Aim: find the share of Ru replaced by Co at which AlRu (CsCl type) has a volume per atom of 11.812 Å³ (tolerance 0.100 Å³). Method: r2SCAN, run in the unnamed code. Calculations are limited to the settings 0, 25, 50, 75 and 100 %.

Began at 100 % and got 11.252 Å³. A value below the target at the end of the range leaves only one direction open. The run with 75 % comes next and gives 11.835 Å³. Result at 75 % is 11.835 Å³, which is within tolerance. Stopping here, two runs in all. For exactly 11.812 Å³, interpolation between the runs gives a setting of about 76.0 %.